### Search for a target minimum optical phonon frequency among crystals that contain phosphorus

Among 12 crystals that contain phosphorus, one with a minimum optical phonon frequency of 67.22 cm⁻¹ within 4.00 cm⁻¹ is sought. Each candidate is calculated separately using r2SCAN in VASP.

Values of the mean nearest-neighbour distance from earlier calculations are available for the candidates and are summarised below.

| candidate | mean nearest-neighbour distance (Å) |
|---|---|
| InTlP2 (R3m) | 2.5718 |
| MgCuP (P4/nmm) | 2.4833 |
| GaIn3As3P (Pmm2) | 2.5115 |
| In2SbP (P3m1) | 2.6329 |
| AlInSbP (P3m1) | 2.4961 |
| GaIn2SbP2 (Imm2) | 2.4781 |
| AlGaIn2P4 (P-4m2) | 2.4244 |
| GaAlP2 (P-4m2) | 2.3651 |
| Cs4CdAsP (R3m) | 3.1345 |
| Mo6As5P (P-62m) | 2.5091 |
| Ga4Sb2AsP (P3m1) | 2.4940 |
| KCdP (P4/nmm) | 2.9436 |

The choice was guided by earlier results for crystals that contain phosphorus, in which a larger mean nearest-neighbour distance mostly comes with a lower minimum optical phonon frequency.

Starting with AlInSbP, the calculated minimum optical phonon frequency is 52.67 cm⁻¹. Too low a value calls for a smaller mean nearest-neighbour distance. The next candidate, AlGaIn2P4 with 2.4244 Å, gives 65.58 cm⁻¹. With this result the search is complete: this crystal is the one required.